Here we go through 12 crystals that contain lutetium, calculating the minimum direct gap of one at a time with PBEsol in GPAW, until one reaches 1.937 eV within 0.080 eV. The table below lists the formation energy of each candidate, taken from earlier calculations.

```
candidate  structure  formation energy (eV/atom)
Rb2LuAgI6      Fm-3m                      -1.335
LuTaO4         I-4m2                      -3.206
LuOF            R-3m                      -3.606
Lu2ZnO4       I4/mmm                      -2.595
Lu2MgS4       spinel                      -1.898
Lu2MgO4       I4/mmm                      -3.049
Lu2AlBiO6       I4/m                      -2.408
LuNbO4          P2_1                      -3.153
LaLuO3          Pnma                      -3.530
LaLuAl2O6      I-42m                      -3.313
LuScO3          P3m1                      -3.516
LaLuO3         P-6m2                      -3.262
```

Earlier results for crystals that contain lutetium show that those with a higher formation energy mostly have a smaller minimum direct gap. This guides the choice of candidates.

The search begins with LuTaO4. Its calculated minimum direct gap is 2.877 eV. The result is above the target. Next is Lu2AlBiO6, with a higher formation energy of -2.408 eV/atom, which gives 1.958 eV. This is the crystal we were after, which ends the search after two runs.